This search aims to find which of 14 films that contain cadmium reaches an ionisation energy of 5.99 eV, to within 0.09 eV. The calculations use PBE in CP2K 2026.2, one crystal after another. These calculations started from structures already relaxed with PBEsol. The table below gathers the band gap of each candidate, taken from earlier calculations.

\begin{tabular}{lrrr}
\hline
candidate & crystal structure & film & band gap (eV) \\
\hline
MnCd2S3(010) & Imm2 & 12.1 Å & 0.8 \\
CdTe(110) & zinc blende & 9.2 Å & 1.7 \\
ZnCd2Te2S(11-20) & P3m1 & 8.6 Å & 1.6 \\
Cd4Te2SeS(010) & Cm & 11.0 Å & 1.3 \\
TaVCdO6(010) & Cm & 5.5 Å & 2.0 \\
ZnCdHgS3(11-20) & P3m1 & 8.0 Å & 1.5 \\
SrCd2As2(10-11) & P-3m1 & 10.2 Å & 0.6 \\
Mg2CdO3(010) & Immm & 4.4 Å & 1.8 \\
CrCdTeS(11-20) & P3m1 & 7.6 Å & 0.2 \\
ZnCdO2(11-20) & R3m & 5.0 Å & 1.1 \\
ZnCdAsI(11-20) & R3m & 8.9 Å & 1.4 \\
HfCdO3(11-20) & R3c & 5.5 Å & 2.1 \\
Cd5Se2S3(11-20) & R3m & 4.2 Å & 2.1 \\
RbYCdAs2(010) & Cmc2\_1 & 22.5 Å & 0.4 \\
\hline
\end{tabular}

For films that contain cadmium, previous calculations show that those with a larger band gap usually also have a higher ionisation energy, and the search makes use of this trend.

The first candidate is ZnCdO2(11-20), and its ionisation energy comes out at 5.67 eV.

Being too low, the result points towards a larger band gap, so Cd4Te2SeS(010) is tried next. Its band gap is 1.3 eV, and it yields 5.39 eV.

The result for Cd4Te2SeS(010) moved away from the target, against the rule of thumb, so the band gap is evidently not all that counts. The search goes on. Being too low, the result points towards a larger band gap, so CdTe(110) is tried next. Its band gap is 1.7 eV, and it yields 5.22 eV.

CdTe(110) breaks the rule of thumb by moving away from the target, so more than the band gap must be at work. The search continues nonetheless. Since the value is below the target, the search moves to a crystal with a larger band gap, namely HfCdO3(11-20) (2.1 eV), which gives 5.94 eV.

That falls inside the tolerance, so this is the crystal the search set out to find.